We sought, among 9 crystals that contain tellurium, a crystal with a minimum direct gap of 0.83 eV to within 0.02 eV. Candidates were calculated one after another with r2SCAN+D3(BJ) using VASP. The structures entering these calculations had been optimized with PBE+D3(BJ). The candidates and their previously known mean atomic mass are as follows.

| candidate | structure | mean atomic mass (u) |
|---|---|---|
| InTe | R3m | 121 |
| ZnCdTeSe | Pmm2 | 96 |
| Sb2As2Te3Se3 | Pm | 101 |
| Bi4Te3Se3 | P2/m | 146 |
| BiSbTe3 | R3m | 143 |
| CdPTe3 | C2/m | 105 |
| Bi3SbTe6 | Cm | 151 |
| As2Te3 | C2/m | 107 |
| Al4TeSe2S | P3m1 | 53 |

Earlier results for crystals that contain tellurium show that those with a higher mean atomic mass mostly have a smaller minimum direct gap. This trend was used to guide the choice among the candidates.

The first candidate, Al4TeSe2S, gives a minimum direct gap of 1.82 eV.

The value lies above the target. The next candidate, InTe, has a higher mean atomic mass of 121 u and gives 0.63 eV.

Fitting a straight line to the last two points, the target corresponds to a mean atomic mass near 110 u. As2Te3, at 107 u, is the nearest candidate left and yields 0.57 eV.

The result for As2Te3 runs counter to the rule of thumb, and the mean atomic mass therefore cannot be the only consideration. To raise the result, we selected a crystal with a lower mean atomic mass: ZnCdTeSe, at 96 u. Its calculation yields 0.83 eV.

This crystal thus satisfies the target of 0.83 eV within the tolerance and is the one sought.